### Which of the crystals of space group Fm-3m has the wanted Debye temperature

Target Debye temperature: 112.74 K, within 20.00 K. Candidates: 12 crystals of space group Fm-3m. Calculated one by one, PBEsol, VASP 6.6.1.

Below is the mean nearest-neighbour distance for every candidate, taken from earlier calculations.

```
candidate  mean nearest-neighbour distance (Å)
Cs2TeBr6                                  2.96
Tl2WCl6                                   2.59
Ca2ZnWO6                                  2.09
Cs2PtI6                                   2.97
K2TaPO6                                   1.95
Ba2ZrTiO6                                 2.17
NaLiTa2O6                                 2.13
TaAlPb2O6                                 2.10
CsKCd2Cl6                                 2.81
Cs2CdPbH6                                 2.29
HfZn3                                     2.72
Cs2NaYF6                                  2.39
```

Among crystals of space group Fm-3m, earlier results link a larger mean nearest-neighbour distance to a lower Debye temperature in most cases. The choice follows this.

First calculation, K2TaPO6: 759.05 K. Too high. Next comes Cs2TeBr6, whose mean nearest-neighbour distance is larger at 2.96 Å. Its result is 120.21 K. This crystal is the one we wanted. Search done after two runs.